The task: find the strain along [100] under uniaxial stress at which Si2GeC5 (Cm) has a minimum direct gap of 1.957 eV, give or take 0.010 eV. Each trial is an r2SCAN calculation run in VASP 6.6.1. Keep in mind that results can be obtained for -2, -1, 0, +1 and +2 % only, so those are the settings we can check.

At −1 %, the first calculation gives 2.088 eV. That is too high. From one run we cannot tell which way to go, so we try +1 % next. It gives 1.994 eV. From the last two results, a straight line suggests about +1.8 %. So we try +2 %, the nearest available setting. The result is 1.931 eV. Here the search runs out of settings. Between the neighbours +1 % and +2 % the result passes through 1.957 eV, but neither lands within the tolerance. We report +2 % as the closest, with 1.931 eV, and note that a straight line between the two results meets the target at about +1.6 %.